We search 17 crystals of three elements for one with a formation energy of -2.2280 eV/atom (to within 0.0900 eV/atom), calculating candidates one by one with MACE-MPA-0+D3(BJ) in MACE. Earlier calculations give the volume per atom of each candidate, listed below.

\begin{tabular}{lrr}
\hline
candidate & structure & volume per atom (Å³) \\
\hline
Si2CO6 & C222 & 11.70 \\
In2CdSe4 & I-4 & 28.74 \\
Ga2Se2S3 & C2/m & 22.67 \\
Mg4Zn3O7 & Imm2 & 9.61 \\
Al5InP6 & Cm & 21.05 \\
LiNbS3 & R3c & 18.37 \\
Ga4Se3S & P3m1 & 24.20 \\
MgHgO2 & P3m1 & 14.61 \\
TiGeO4 & P2\_1/c & 9.99 \\
Ga3AsN2 & Cmc2\_1 & 14.43 \\
Na3LiC4 & Pmm2 & 15.90 \\
YCuS2 & R-3m & 25.07 \\
TiGeO4 & Pmn2\_1 & 10.03 \\
SiGe3O8 & Pmmm & 9.13 \\
CaMgO2 & R-3m & 11.46 \\
Ga4N3Cl3 & Cm & 19.51 \\
CsAuO & Cmcm & 30.79 \\
\hline
\end{tabular}

Since earlier results for crystals of three elements mostly pair a larger volume per atom with a higher formation energy, we choose candidates accordingly. Starting with CaMgO2, we obtain a formation energy of -3.0317 eV/atom. The value is too low, and LiNbS3, having a larger volume per atom of 18.37 Å³, is therefore examined. It gives -0.9988 eV/atom. Drawing a straight line through the latest two results gives a volume per atom of about 14.19 Å³. We calculate Ga3AsN2 (14.43 Å³) and obtain -0.2933 eV/atom. Against expectation, Ga3AsN2 moved the result away from the target. The volume per atom is clearly only part of the picture, and we continue. To bring the value down, the search moves to a smaller volume per atom and takes Si2CO6 (11.70 Å³), which gives -2.2433 eV/atom. With this result the crystal meets the target of -2.2280 eV/atom, and we stop after four runs.